### Matching a wanted basal-plane lattice thermal conductivity at 300 K within a set of crystals that contain mercury

Among 13 crystals that contain mercury, one with a basal-plane lattice thermal conductivity at 300 K of 1.5 W/(m K), within 0.1 W/(m K), is sought. Calculations with PET-MAD-S 1.6 in UPET are run one candidate at a time. Earlier calculations give the transverse speed of sound of each candidate. The table lists these values.

| candidate | transverse speed of sound (km/s) |
|---|---|
| MgHg4S5 (I-4m2) | 1.45 |
| BeHgS2 (P3m1) | 2.25 |
| Al2HgS4 (I-4) | 2.44 |
| ZnHgSeS (R3m) | 1.78 |
| HgAl2Se4 (I-4) | 2.05 |
| Cd2HgSeS2 (I-4m2) | 1.53 |
| Al2HgTe4 (I-4) | 1.79 |
| CdHgS2 (P3m1) | 1.50 |
| MgHgSe2 (P-4m2) | 1.66 |
| Zn3Hg3Se2S4 (P3m1) | 1.78 |
| CaHgF4 (P4/nmm) | 2.20 |
| ZnHgS2 (P3m1) | 1.83 |
| CaHgF4 (P4/mmm) | 2.24 |

For crystals that contain mercury, earlier results link the transverse speed of sound and the basal-plane lattice thermal conductivity at 300 K. A higher transverse speed of sound mostly means a higher basal-plane lattice thermal conductivity at 300 K. The choice of candidates follows this rule. The search begins with HgAl2Se4. Its basal-plane lattice thermal conductivity at 300 K is 2.1 W/(m K). The result is above the target. The next choice is Al2HgTe4, with a lower transverse speed of sound of 1.79 km/s. It gives 2.0 W/(m K). Since the value is too high, we move to a lower transverse speed of sound. The candidate is Cd2HgSeS2 (1.53 km/s), which gives 1.4 W/(m K). This is the crystal we were looking for. No more candidates are needed.